## Tuning the volume per atom of B2SbAs (P3m1) by biaxial strain in the (0001) plane

This entry determines, by PBE calculations in GPAW 26.7.0, the biaxial strain in the (0001) plane at which B2SbAs (P3m1) attains a volume per atom of 15.62 Å³ within 0.04 Å³. Calculations can be done at -2.4, -1.6, -0.8 and 0 % and at no other settings.

Beginning with 0 %, I get 16.07 Å³. So far the result is too high. It is known that stretching a crystal usually gives it more volume. This points me to −0.8 %, and that run gives 15.83 Å³. The linear estimate through the last two points is −1.50 %. Taking the nearest available setting, −1.6 %, I obtain 15.60 Å³. The result falls inside the tolerance, and I stop the search at this point.